Finding the strain along [0001] under uniaxial stress at which HfN (NiAs type) reaches a set mean nearest-neighbour distance

This search concerns HfN (NiAs type): which strain along [0001] under uniaxial stress gives a mean nearest-neighbour distance of 2.2544 Å, within 0.0009 Å? Each run is a PET-OMAD-S calculation in UPET 0.3.1. The settings available for the runs are -1.2, 0, +1.2 and +2.4 %, and no others.

We start at 0 % and get 2.2484 Å. The value so far is too low. Since stretching a crystal usually moves its atoms apart, we move to +1.2 %, which gives 2.2547 Å. That is within the tolerance, and the search ends after two runs. For exactly 2.2544 Å, interpolation between the runs suggests a setting of about +1.14 %.